Calculations with PBEsol, run in Quantum ESPRESSO, are used here to find the pressure that brings the shear modulus of ZnO (wurtzite) to 39.17 GPa within 0.50 GPa. Here the choice is restricted: a run can be set up at 0, 4, 8 and 12 GPa, but nowhere else.

At 12 GPa, the starting point, the result is 28.48 GPa. With the first run at a limit of the range and its value too low, the remaining candidates all lie on one side. Trying 8 GPa next gives 32.28 GPa. A straight line through the last two runs reaches the target at about 0.7 GPa. The nearest available setting is 0 GPa, which gives 39.44 GPa. With that, the target of 39.17 GPa is met within the tolerance after three runs.

Here are all of those runs side by side, in the order in which they were carried out.

```
pressure (GPa)  shear modulus (GPa)
12                            28.48
8                             32.28
0                             39.44
```